A value of the pressure is sought for which Zn3CdTe2Se2 (Pm) has a band gap of 1.17 eV, within 0.01 eV. The band gap is calculated with r2SCAN using VASP. Runs are limited to the following settings: 0, 0.5, 1 and 1.5 GPa.

The first run, at 0.5 GPa, gives 1.12 eV. As the result is too low and a single run does not indicate the direction, a second calculation is performed at 0 GPa, yielding 1.09 eV. From a straight line through the two latest points, the target is expected at about 1.33 GPa. A run at 1.5 GPa, the nearest possible setting, gives 1.18 eV. With this result inside the tolerance, the search is complete after three runs.